**Choosing the biaxial strain in the (010) plane that gives CoPtSi2 (P2_1) a wanted density**

The question here is at which biaxial strain in the (010) plane the density of CoPtSi2 (P2_1) reaches 10.19 g/cm³, within 0.01 g/cm³, and we answer it with PBEsol calculations in VASP 6.6.1. Keep in mind, though, that runs are possible at 0, +0.75, +1.5 and +2.25 % and nowhere in between.

First we try 0 %. That gives 10.36 g/cm³. The value so far is too high, and since stretching a crystal usually lowers its density, the next setting to try is +1.5 %, which gives 10.25 g/cm³. Following a straight line through the last two results lands us near +2.32 %. Running at the closest setting, +2.25 %, we get 10.20 g/cm³. That result is within the tolerance, and the search ends.